Finding a wanted electron affinity among films with (10-10) faces that contain oxygen

Which of 10 films with (10-10) faces that contain oxygen has an electron affinity of 3.515 eV, within 0.050 eV? The electron affinity is calculated one candidate at a time with HSE06@PBE in GPAW. The geometries used here come from a prior PBE relaxation.

The table below lists the band gap of each candidate from earlier calculations.

```
candidate	crystal structure	film	band gap (eV)
Zn4S3O(10-10)	–	13 Å, O at the surface	2.723
Li3Al2GaO6(10-10)	P31m	9.3 Å	3.698
Zn3CdO4(10-10)	–	11 Å, Cd at the surface	1.984
KAlMo2O8(10-10)	P-3m1	9.7 Å	2.127
Zn3Te2O(10-10)	–	11 Å, O at the surface	1.278
SiO2(10-10)	R32	9.3 Å	5.646
MgZn3Cd2O6(10-10)	–	10 Å, Cd at the surface	2.610
MgZn3CdHgO6(10-10)	–	10 Å, Hg at the surface	2.577
MgO(10-10)	wurtzite	5.7 Å	4.494
MgZn3O4(10-10)	–	11 Å, Mg at the surface	2.823
```

The choice is guided by earlier results for films with (10-10) faces that contain oxygen. In these, the electron affinity is mostly smaller where the band gap is larger. MgZn3CdHgO6(10-10) is calculated first. The electron affinity is 4.721 eV. This is too high. A crystal with a larger band gap is next: MgO(10-10), with 4.494 eV. It gives 2.425 eV. Linear estimate: a band gap of about 3.584 eV. Nearest candidate left: Li3Al2GaO6(10-10), with 3.698 eV. Result: 3.535 eV. That is within the tolerance, so this crystal is the one sought. The search took three runs.